The lattice parameter a of TaNbP2 (P-6m2) and the pressure needed to reach a given value

We now ask at which pressure the lattice parameter a of TaNbP2 (P-6m2) reaches 3.237 Å, to within 0.005 Å, and we answer this with calculations using PET-OMAD-S in UPET. Here the choice is limited: a run can be performed at 0, 4, 8 and 16 GPa, and at no other setting.

The first run, at 0 GPa, gives 3.269 Å. We know that pressure usually shortens the lattice parameters. With the current value too high, this points us toward 8 GPa, and the run there gives 3.210 Å. The straight line through the two most recent runs crosses the target at about 4.3 GPa. Taking the closest available setting, 4 GPa, we find 3.238 Å. That falls within the tolerance, so no further runs are needed, and the search is complete after three runs.